The question here is which pressure gives TaTeO (Pmn2_1) a lattice parameter a of 3.533 Å, within 0.002 Å, and we settled it with PBEsol calculations in VASP. The available runs are restricted to 0, 2.5, 5 and 7.5 GPa, and intermediate settings were not computed.

The first run, at 5 GPa, gives 3.518 Å. It is known that pressure usually shortens the lattice parameters. As the value so far is too low, the search turned to 0 GPa, where the result was 3.548 Å.

A linear estimate from the last two runs points to about 2.5 GPa. We used 2.5 GPa, as near to this as possible, and found 3.533 Å. The result falls within the tolerance, so no further runs are needed. In total the search took three runs.